### Which of the films with (100) faces has the wanted ionisation energy

One of 9 films with (100) faces is to be found whose ionisation energy is 4.80 eV, to within 0.08 eV. r2SCAN calculations in VASP 6.6.1 treat one candidate at a time. Structures had been relaxed with PBEsol before these calculations. Known band gaps of the candidates, from earlier calculations:

| candidate | crystal structure | film | band gap (eV) |
|---|---|---|---|
| GaIn4Sb5(100) | Imm2 | 9.1 Å | 0.904 |
| Hf3SiO8(100) | Cmmm | 9.9 Å | 2.295 |
| KLaTiO4(100) | P4/nmm | 3.8 Å | 3.943 |
| MgCd4Te3Se2(100) | I-4m2 | 6.7 Å | 1.774 |
| Mg2CdO3(100) | C2/m | 19.8 Å | 2.285 |
| Al2In3P5(100) | I-4m2 | 8.1 Å | 1.489 |
| MgSiN2(100) | Pna2_1 | 13.2 Å | 2.703 |
| SiGeO4(100) | P-42_1m | 8.6 Å | 3.675 |
| CdPb3Te4(100) | C2/m | 7.3 Å | 0.556 |

Since earlier results for films with (100) faces mostly pair a larger band gap with a higher ionisation energy, the search is guided by the band gap. The first candidate is Al2In3P5(100). Its ionisation energy comes out as 5.55 eV. Too high, so next a crystal with a smaller band gap: GaIn4Sb5(100), at 0.904 eV. It gives 4.75 eV. With this result the target 4.80 eV is met, and this crystal is the answer.